## Cd3Te2S (I-4m2): setting the volume per atom by adjusting the biaxial strain in the (100) plane

The question was at which biaxial strain in the (100) plane the volume per atom of Cd3Te2S (I-4m2) reaches 30.49 Å³, to within 0.08 Å³. I've tried to answer it with Stillinger-Weber calculations in LAMMPS. The calculations can only be run at -1, 0, +1 and +2 %.

I started at 0 %, which gave 30.73 Å³. Because stretching a crystal usually gives it more volume, a value that is too high tells you which side of the range to search. I therefore went to -1 % and got 30.35 Å³. So the search ends without a match. The target, 30.49 Å³, falls between the results for the neighbouring settings -1 % and 0 %, and neither is within the tolerance. The closest result is 30.35 Å³, for -1 %. On a straight line between the two, the target would be met at about -0.6 %.